# Search among crystals that contain barium for a target transverse speed of sound

Which of 11 crystals that contain barium reaches a transverse speed of sound of 4.6 km/s? A deviation of up to 0.1 km/s is accepted. The candidates are calculated one after the other, using LDA in Quantum ESPRESSO. Earlier calculations give the volume per atom for every candidate. The table lists them.

```
candidate           structure  volume per atom (Å³)
BaTiS3                    R3m                  21.1
BaNbO3       cubic perovskite                  13.3
Ba3CdF8                 Pm-3m                  17.0
BaMg3O4                 Pm-3m                  13.3
BaPb3Se4                Pm-3m                  29.3
BaScO2F                P4/mmm                  13.8
BaSrTi2O6               Fm-3m                  11.9
Ba3PbSe4                Pm-3m                  32.7
Ba2ScGaO4F2            I4/mmm                  13.1
BaCd3F8                 Pm-3m                  13.9
Ba3CdO4                 Pm-3m                  18.7
```

Guide for the search: earlier results for crystals that contain barium. In these, the transverse speed of sound is mostly lower where the volume per atom is larger.

The first candidate is Ba3CdO4. Its transverse speed of sound comes out as 2.5 km/s.

The value lies below the target. So the next candidate should have a smaller volume per atom. BaSrTi2O6 is chosen, at 11.9 Å³. Its result is 4.6 km/s.

This crystal matches the target of 4.6 km/s. The search is complete after two runs.